# Finding the pressure that gives LiNb2AlO6 (Pmm2) a target lattice parameter a

At which pressure does the lattice parameter a of LiNb2AlO6 (Pmm2) come to 2.978 Å, within 0.002 Å? Calculations with PBEsol in SIESTA answer the question. Runs exist only at the following settings: 0, 2, 4, 6 and 8 GPa.

Starting at 0 GPa, the calculation gives 2.991 Å.

The value so far is too high. Since pressure usually shortens the lattice parameters, the search moves to 2 GPa, which gives 2.977 Å.

The target, 2.978 Å, is reached within the tolerance, and the search stops.